MgCdGeSnO6 (R3): vary strain along [1-100] under uniaxial stress until the effective hole mass is 1.89 mₑ (tolerance 0.01 mₑ). Calculated with PBEsol using the unnamed plane-wave code. Runs are available only at -2, -1, 0, +1 and +2 %.

Run 1, at 0 %: 1.95 mₑ. High by more than the tolerance. Second point at -2 %: 1.89 mₑ. That meets the tolerance. No further runs needed.